At what share of Na replaced by K does Na6MnCl8 (Fm-3m) reach a volume per atom of 30.9 Å³, within 0.2 Å³? I addressed this with a series of PET-OMat-S calculations in UPET. Calculations can be carried out only at the following settings: 0, 33.3, 66.7, 83.3 and 100 %.

I began at 83.3 % and obtained 31.5 Å³. The result is too high, but one point cannot show the direction of change, so I added a run at 66.7 %. This gave 30.5 Å³. For the adjacent settings 66.7 % and 83.3 %, the results enclose 30.9 Å³ but remain outside the tolerance. I found the closest agreement for 66.7 %, with 30.5 Å³. Linear interpolation between 66.7 % and 83.3 % suggests that the target corresponds to about 73 %.